Dependence of the in-plane stress of Nb4AsP3 (C2) on biaxial strain in the (010) plane

Calculations with PET-MAD-S 1.6 in UPET are used to find the biaxial strain in the (010) plane at which Nb4AsP3 (C2) has an in-plane stress of 4.401 GPa, within 0.600 GPa. Runs are possible only at the following settings: -2, -1, +1 and +2 %.

At -2 %, a value of -6.312 GPa is obtained in the first run. Because more stretching needs more tensile stress, and the value so far is too low, the search was moved to +1 %. A value of 3.122 GPa was found.

The last step went the right way but not far enough, so +2 %, further on, is run next. It gives 6.049 GPa. No setting gives a result within the tolerance. The target of 4.401 GPa lies between the results for the neighbouring settings +1 % and +2 %, but neither is close enough. The closest is +1 %, with 3.122 GPa. A straight line between the two results reaches 4.401 GPa at about +1.4 %.

All runs are reported below in the sequence in which they were performed.

```
strain (%)  in-plane stress (GPa)
-2                         -6.312
1                           3.122
2                           6.049
```